The aim here is to find the biaxial strain in the (001) plane at which Mg2C3 (Pnnm) has a band gap of 1.835 eV to within 0.020 eV. We address this with vdW-DF in SIESTA 5.4.2. Runs are available at -3.6, -2.4, -1.2 and 0 % and at no other settings.

At 0 %, the starting point, the result is 1.713 eV. Because the first run was already at a limit of the range and came out too low, the remaining choices all fall on one side. −1.2 % was next in line and produced 1.829 eV. That result lies within the tolerance, and no further runs were needed. The search took two runs in total.